### Selecting from crystals of space group P31m that contain nitrogen a crystal of given band gap

The question is which of 14 crystals of space group P31m that contain nitrogen has a band gap of 3.67 eV, to within 0.10 eV. The band gap is calculated for one candidate at a time with the unnamed plane-wave code at the r2SCAN level.

The table below lists the volume per atom of each candidate, taken from calculations carried out previously.

```
candidate    volume per atom (Å³)
Ga6AsN5                      12.9
In6AsN5                      17.2
AlGa3In2N6                   12.5
AlIn5N6                      14.6
ScAl2In3N6                   13.5
Ga6PN5                       12.6
In6As5N                      25.8
Al6AsN5                      11.9
Al5InN6                      11.1
Ga6As3P2N                    19.6
Zr2TiZn3N6                   11.8
Sc3AlIn2N6                   13.9
Ga2InB3P3N3                  12.4
Hf3W3C5N                     11.4
```

Among crystals of space group P31m that contain nitrogen, a larger volume per atom has generally gone together with a smaller band gap in earlier results. The search makes use of this. Starting with Ga6AsN5, one obtains a band gap of 1.44 eV. This is too low, so a crystal with a smaller volume per atom is taken next: Al5InN6, whose volume per atom is 11.1 Å³. It gives 3.61 eV. As the value lies within the tolerance of the target, this crystal is the one sought, found after two runs.